Zn6CdTe4Se3 (R3m): finding the biaxial strain in the (0001) plane that gives a target mean nearest-neighbour distance

At which biaxial strain in the (0001) plane does the mean nearest-neighbour distance of Zn6CdTe4Se3 (R3m) come to 2.544 Å, within 0.001 Å? We answered this with PBEsol calculations in VASP. Only 0, +1, +2 and +3 % are available as settings for the runs.

A first calculation at 0 % yields 2.537 Å. It is known that stretching a crystal usually moves its atoms apart. The result so far was too low, so the next setting was +1 %. This gave 2.544 Å. This lies within the tolerance, which ends the search after two runs.